### Search over biaxial strain in the (001) plane for a target elastic constant C11 in GaBP2 (P-4m2)

Calculations with PBEsol in Quantum ESPRESSO 7.5 were used to determine at which biaxial strain in the (001) plane the elastic constant C11 of GaBP2 (P-4m2) comes to 195.9 GPa, within 2.0 GPa. Runs are available at 0, +1, +2 and +3 % and at no other settings, which means the setting in question can only be one of these.

The first run, at +2 %, gives 209.0 GPa.

Being too high, this value calls for a second run to settle the direction, made at +1 % and giving 221.6 GPa.

A linear estimate from the last two results places the target near +3.0 %. The closest setting available is +3 %, where the value is 196.8 GPa.

This lies within the tolerance, so the search ends here after three runs.